Tuning the strain normal to the plane of WO3 (ReO3 type) through the biaxial strain in the (001) plane

For WO3 (ReO3 type), the biaxial strain in the (001) plane is varied until the strain normal to the plane reaches 0.086 % within 0.020 %, with each run calculated by r2SCAN in VASP 6.6.1. The choice is limited to -1, -0.5, +0.5 and +1 %, because runs were possible only at these settings.

At -1 %, the first calculation gives 0.161 %.
Up to this point the value was too high. It is known that a crystal that is stretched in a plane usually gets thinner across it, so the search moved to -0.5 % and obtained 0.080 %.
This is within the tolerance, so the search ended after two runs.